Which of 13 crystals that contain sulfur has an effective electron mass of 0.47 mₑ, within 0.02 mₑ? The effective electron mass is calculated with r2SCAN in VASP, one candidate at a time. A separate method, PBE+D3(BJ), was used to relax the structures first.

Earlier calculations already give the minimum direct gap of each candidate. The table below lists them.

| candidate | structure | minimum direct gap (eV) |
|---|---|---|
| InSb3S6 | R3m | 0.6 |
| GeSnSe2S2 | Pm | 0.6 |
| HfSn2S6 | C2/m | 1.4 |
| WSeS | R3m | 1.9 |
| Sn4Se3S5 | P3m1 | 1.2 |
| Zr2Hf2Se5S3 | P3m1 | 1.2 |
| MoS2 | P6_3/mmc | 1.8 |
| Bi3SbS6 | R3m | 0.7 |
| Sn3Se4S2 | Cm | 1.0 |
| BiSeS | C2/m | 1.2 |
| HfPtSe3S | Cm | 1.1 |
| TiSnS4 | P3m1 | 0.8 |
| HfS2 | CdI2 type | 2.2 |

For crystals that contain sulfur, the minimum direct gap and the effective electron mass tend to rise together. Earlier results show that a larger minimum direct gap mostly means a larger effective electron mass. The search follows that hint. The first calculation is for InSb3S6. It yields 0.23 mₑ. The result falls short. We turn to a crystal with a larger minimum direct gap: Zr2Hf2Se5S3, at 1.2 eV. Its result is 0.46 mₑ. This crystal matches 0.47 mₑ closely enough. The search is over.